**Looking for a target maximum zone-centre phonon frequency without LO shift among crystals that contain gallium**

We are looking for a crystal among 12 crystals that contain gallium with a maximum zone-centre phonon frequency without LO shift of 460.60 cm⁻¹, give or take 20.00 cm⁻¹. Each candidate is calculated in turn with MACE-MPA-0 in MACE. We start from the mean nearest-neighbour distance of the candidates, which earlier calculations have already provided.

| candidate | structure | mean nearest-neighbour distance (Å) |
|---|---|---|
| Sc3AlGaN5 | R3m | 2.168 |
| CsGaRe2O6 | P4/mmm | 2.019 |
| Y2Ga3N5 | R-3m | 2.239 |
| Ga2CO | P3m1 | 1.978 |
| GaFe6Ge2 | P-62m | 2.464 |
| ScNbGa2 | Pmmm | 2.850 |
| Ga2InSb3 | C222_1 | 2.717 |
| Al7GaAg4 | R3m | 2.647 |
| Ta2Ga | P6_3/mmc | 2.697 |
| ScAl2GaO6 | R3 | 1.914 |
| Li3GaO3 | R32 | 1.830 |
| GaInAg2O4 | P-6m2 | 2.113 |

To choose among the candidates, we lean on earlier results for crystals that contain gallium. In those, a larger mean nearest-neighbour distance mostly came with a lower maximum zone-centre phonon frequency without LO shift.

Starting with Al7GaAg4, we get 236.77 cm⁻¹.

The result is below the target, so we move to a smaller mean nearest-neighbour distance and try Y2Ga3N5, at 2.239 Å. It gives 548.71 cm⁻¹.

From the last two results, a straight line suggests a mean nearest-neighbour distance of about 2.354 Å. Among the remaining crystals, GaFe6Ge2 with 2.464 Å is closest. It gives 263.65 cm⁻¹.

After three runs, the search ends without a hit. The results and the search rule point to a mean nearest-neighbour distance between 2.239 Å and 2.464 Å for the crystal we are after, and no candidate left on the list sits there. Closest result: Y2Ga3N5, with 548.71 cm⁻¹.